The question here is which strain along [11-20] under uniaxial stress brings the density of Mo2TeSeS2 (P3m1) to 6.56 g/cm³ within 0.01 g/cm³, and we address it with PBE+D3(BJ) in VASP 6.6.1. Because the runs could be performed only at -2, -1, 0, +1 and +2 %, the search for the wanted value is restricted to these settings.

We begin at -1 %, which yields 6.64 g/cm³. The value so far was too high. Because stretching a crystal usually lowers its density, the next run used 0 %, which gave 6.60 g/cm³. Following a linear estimate of about +1.0 % from the last two runs, we take the closest available setting, +1 %, which gives 6.56 g/cm³. The result falls within the tolerance, which ends the search after three runs.